## A chosen minimum direct gap sought among crystals that contain tin

Which of 13 crystals that contain tin has a minimum direct gap of 2.34 eV within 0.09 eV? Minimum direct gap is calculated one candidate at a time with GFN1-xTB in tblite.

The volume per atom of the candidates, from earlier calculations:

```
candidate	volume per atom (Å³)
Si2SnN4 (Imma)	9.66
Si3Ge4Sn (P-4m2)	24.18
Si9Sn (I-4m2)	22.82
Si4GeSnN8 (P1)	11.11
Si4GeSnN8 (R3m)	9.49
Si4Ge5Sn (Imm2)	23.90
Si9SnC2 (P3)	18.20
Si4SnC5 (Imm2)	11.61
Si3SnC4 (Amm2)	11.68
Si5Ge6Sn (Pmm2)	23.79
Si3SnC4 (Pmm2)	11.69
Si4SnC5 (I-4)	11.59
Si9Sn (Cm)	22.73
```

For crystals that contain tin, earlier results link a larger volume per atom mostly to a smaller minimum direct gap. The choice of candidates follows this.

For Si3SnC4 (Pmm2), the first candidate, minimum direct gap is 1.90 eV.

Since the target is undershot, the next candidate is Si4GeSnN8 (R3m), whose volume per atom is smaller at 9.49 Å³, and it returns 2.85 eV.

By a straight line through the last two results, the target lies near a volume per atom of 10.67 Å³. Si4GeSnN8 (P1), at 11.11 Å³, comes nearest and gives 2.54 eV.

A straight line through the last two results puts the target at a volume per atom of about 12.16 Å³. Nearest among those left is Si3SnC4 (Amm2) (11.68 Å³), giving 1.82 eV.

Since the result falls short, the next pick has a smaller volume per atom: Si4SnC5 (I-4) at 11.59 Å³, yielding 2.38 eV.

Match found after five runs: this crystal meets 2.34 eV within tolerance.